Target: a band gap of 3.1 eV, within 0.1 eV, for Mg2SeS (I-42d). Setting varied: share of Mg replaced by Zn. Method: HSE06 in VASP. Before these calculations, all structures had been relaxed with r2SCAN. Calculations are available only at 0, 25, 50, 75 and 100 %.

Starting at 25 %, the value is 3.7 eV. Above the target, and with one run the way to go is unclear. The run at 75 % gives 3.1 eV. This matches the target within the tolerance. The search ends here, after two runs.